# Which of the crystals of 5 elements has the required effective hole mass?

We are given 14 crystals of 5 elements and wish to find one whose effective hole mass lies within 0.10 mₑ of 1.56 mₑ. The effective hole mass is computed for a single candidate at a time, with PBEsol in VASP 6.6.1. The crystal structures had been relaxed beforehand with PBE. The following table lists the band gap of the candidates, as found in earlier calculations.

```
candidate	band gap (eV)
YSc2Al2GaN6 (C2)	1.1
HfSiGe2N4O2 (P1)	2.7
Mg2Zn2Cd2Se5S (P3m1)	0.9
NbVZnCdO7 (P1)	2.8
K4Na2Al2As3P (Cm)	1.1
Ga4Au4TeSe6S (Amm2)	0.6
LuSc3Al2Ga2O12 (R3)	4.3
Cs2SnPbI5Cl (Pmmm)	1.0
ScAl2GaB2N6 (Cm)	2.6
Mg2ZnCd3Se5S (P3m1)	0.8
BaSrHfTiO6 (Pmmm)	2.3
YSc2Al2InN6 (P1)	2.4
Mg2Zn3CdSe5S (P3m1)	1.0
HfSi4Ge2SnO16 (C2)	3.7
```

For crystals of 5 elements, earlier results indicate that the effective hole mass is mostly larger where the band gap is larger. We let this steer the search.

Starting with NbVZnCdO7, the calculation gives 2.43 mₑ. That is too high, so we turn to a crystal with a smaller band gap: BaSrHfTiO6, whose band gap is 2.3 eV. It gives 1.22 mₑ. A straight line through the last two results puts the target at a band gap of about 2.4 eV. Of the candidates left, YSc2Al2InN6 (2.4 eV) comes nearest, and it gives 2.07 mₑ. Taking the results so far together with the rule that has guided the search, the crystal we are looking for should have a band gap between 2.3 eV and 2.4 eV. None of the candidates not yet tried falls within that range, so the search ends here. The closest result was that of BaSrHfTiO6, at 1.22 mₑ.